The task is to find a crystal with a minimum direct gap of 0.66 eV, within 0.07 eV, among 15 crystals that contain indium. Each candidate is calculated separately with optB88-vdW in CP2K 2026.2.

Earlier calculations give the formation energy of every candidate. These values are collected in the following table.

```json
[
  {"candidate": "InAlN2", "structure": "P3m1", "formation energy (eV/atom)": -0.7678},
  {"candidate": "GaInSe2", "structure": "P6_3mc", "formation energy (eV/atom)": -0.5394},
  {"candidate": "GaInSeS", "structure": "R3m", "formation energy (eV/atom)": -0.6068},
  {"candidate": "In2CdS4", "structure": "spinel", "formation energy (eV/atom)": -0.7911},
  {"candidate": "Na2GaInS4", "structure": "I-4", "formation energy (eV/atom)": -1.0642},
  {"candidate": "GaInAg2S4", "structure": "I-4", "formation energy (eV/atom)": -0.6022},
  {"candidate": "ScInAsCl", "structure": "R3m", "formation energy (eV/atom)": -1.0419},
  {"candidate": "AlInB2N4", "structure": "P3m1", "formation energy (eV/atom)": -0.5569},
  {"candidate": "ScInN2", "structure": "P3m1", "formation energy (eV/atom)": -0.9462},
  {"candidate": "YScInN3", "structure": "Imm2", "formation energy (eV/atom)": -1.3059},
  {"candidate": "AlInAsCl", "structure": "R3m", "formation energy (eV/atom)": -0.5745},
  {"candidate": "KInBrCl", "structure": "Amm2", "formation energy (eV/atom)": -1.5665},
  {"candidate": "YSc2InN4", "structure": "Pmmm", "formation energy (eV/atom)": -1.5314},
  {"candidate": "GaInS2", "structure": "P-3m1", "formation energy (eV/atom)": -0.6982},
  {"candidate": "Sc2AlInN4", "structure": "P3m1", "formation energy (eV/atom)": -1.3597}
]
```

Among crystals that contain indium, a higher formation energy has in earlier results mostly gone together with a smaller minimum direct gap. The search draws on this tendency.

We begin with GaInAg2S4, which gives 0.50 eV.

Since the value is too low, the next candidate should have a lower formation energy. For InAlN2 (−0.7678 eV/atom), the result is 0.86 eV.

A straight line through the last two results puts the target at a formation energy of about −0.6758 eV/atom. Among the remaining candidates, GaInS2 comes nearest with −0.6982 eV/atom, and it gives 0.63 eV.

With this result the target is met within the tolerance. This crystal is the answer, and the search took three runs.